**Control of density in Co9S8 (Fm-3m) by biaxial strain in the (110) plane**

This study identifies, by calculation, the biaxial strain in the (110) plane required for the density of Co9S8 (Fm-3m) to equal 5.809 g/cm³ within 0.010 g/cm³. All runs use PBEsol as implemented in VASP 6.6.1. Runs are available exclusively at -1.5, -0.75, 0, +0.75 and +1.5 %, and no intermediate settings were examined.

At 0 %, the first run returns 5.829 g/cm³. The result to date is too high. It is established that stretching a crystal usually lowers its density, so the search continues with +1.5 %, for which a value of 5.731 g/cm³ is obtained.

The target lies between the results at 0 % and +1.5 %, so the next run is at +0.75 %, which yields 5.780 g/cm³. The search terminates without success. The settings 0 % and +0.75 %, which are neighbours in the available range, bracket 5.809 g/cm³ without either meeting the tolerance. Of these, 0 % comes closest, with 5.829 g/cm³, and linear interpolation suggests approximately +0.31 %.